The question here is at which pressure the band gap of K2BrCl (P4/mmm) reaches 5.19 eV, within 0.03 eV. We answer it with PBE calculations in VASP 6.6.1. Calculations are possible at 0, 1.5, 3 and 4.5 GPa, and at no other settings.

We start at 1.5 GPa and get 4.85 eV.

Since the result falls short and a single run shows no direction, we check 4.5 GPa as well. There the value is 5.19 eV.

That is close enough to 5.19 eV, and the search ends after two runs.